**A search over the biaxial strain in the (001) plane for a target minimum direct gap of HfSi2GeO8 (Imm2)**

We seek the biaxial strain in the (001) plane at which HfSi2GeO8 (Imm2) has a minimum direct gap of 2.80 eV. A deviation of 0.01 eV is accepted. The minimum direct gap is calculated with AM05, using VASP. Before these calculations, all structures were relaxed with PBEsol. Runs are possible at -2, -1, 0, +1 and +2 %, and at no other setting.

A first calculation at 0 % yields 2.72 eV.

So far the value is too low. To learn which way to go, we calculate at −2 % as well. This gives 2.81 eV. This lies within the tolerance of the target, so the search ends.